Target: an ionisation energy of 2.39 eV, with a tolerance of 0.20 eV, from a pool of 10 films with (110) faces. We calculate candidates one by one with PBEsol in VASP.

Earlier calculations give the band gap of each candidate. The table below lists them.

| candidate | crystal structure | film | band gap (eV) |
|---|---|---|---|
| Cd2As2O7(110) | C2/m | 5.5 Å | 2.07 |
| AlN(110) | rock salt | 7.2 Å | 0.77 |
| Ta2O5(110) | Cmmm | 3.7 Å | 2.85 |
| Sc3Al2N5(110) | I4/mmm | 6.5 Å | 0.94 |
| InSb(110) | zinc blende | 11.5 Å | 0.56 |
| LiAgCl2(110) | P4/mmm | 13.3 Å | 1.16 |
| CsI(110) | rock salt | 8.1 Å | 3.32 |
| LaTaO4(110) | Cmc2_1 | 3.8 Å | 4.27 |
| SiO2(110) | C222_1 | 4.4 Å | 5.49 |
| K4NiPtH4(110) | P4/mmm | 11.4 Å | 0.26 |

In earlier results for films with (110) faces, the ionisation energy was mostly higher where the band gap was larger. This tells us which candidate to try next.

Starting with AlN(110), we get 4.54 eV.

Since that is too high, we choose K4NiPtH4(110), with a smaller band gap of 0.26 eV, and obtain 2.36 eV.

So this crystal is the one we were looking for.